### Finding a target Young's modulus among crystals of space group C2/m

Which of 13 crystals of space group C2/m has a Young's modulus of 236 GPa, within 10 GPa? We calculate the Young's modulus with MACE-MPA-0 in MACE, one candidate at a time. The table lists the volume per atom of every candidate, taken from earlier calculations.

```
candidate   volume per atom (Å³)
Mn3FeTe4                  22.467
FeNi4                     11.120
HfVSn2S8                  22.623
Pb5Se3S2                  29.040
Al2InCu3O6                11.549
Na4PtRuSb4                25.782
Ba2PbBiO6                 16.823
HfTiSn2S8                 22.963
Ni3AuSn4                  19.055
TiNbN2                    10.200
TaMo5N6                   10.158
AlGa2Au3O6                12.250
Co2NiIrSi8                13.698
```

Earlier results on crystals of space group C2/m guide the selection. Where the volume per atom is larger, the Young's modulus is mostly lower. We start with Co2NiIrSi8. Its Young's modulus comes out as 143 GPa. The value is too low. Next comes TaMo5N6, with a smaller volume per atom of 10.158 Å³, and it gives 496 GPa. A straight line through the last two results puts the target at a volume per atom of about 12.765 Å³. Of the remaining candidates, AlGa2Au3O6 comes closest (12.250 Å³) and gives 142 GPa. The last two results, joined by a straight line, call for a volume per atom near 11.694 Å³. Among the candidates left, Al2InCu3O6 at 11.549 Å³ comes nearest and gives 152 GPa. The result falls short of the target. We move to a smaller volume per atom and pick TiNbN2 (10.200 Å³), which gives 341 GPa. A linear estimate points to a volume per atom of roughly 10.949 Å³. The closest remaining candidate is FeNi4, with 11.120 Å³. It yields 233 GPa. This crystal is the one the search looks for, and the search ends after six runs.